# Finding the biaxial strain in the (10-10) plane at which AlB5N6 (P3m1) reaches a set band gap

The aim is the biaxial strain in the (10-10) plane at which the band gap of AlB5N6 (P3m1) comes to 1.02 eV, within 0.03 eV. The runs use GFN1-xTB in tblite 0.8.0. Calculations are available only at -3.6, -2.4, -1.2 and 0 %.

The search starts at 0 %, which gives 0.83 eV.
An extreme setting was tried first and returned a value below the target. The search continues on the one side left, with -2.4 %, which gives 1.24 eV.
A straight line through the two latest results meets the target near -1.1 %, so the next run uses -1.2 % and gives 1.03 eV.
This is within the tolerance, so the search ends.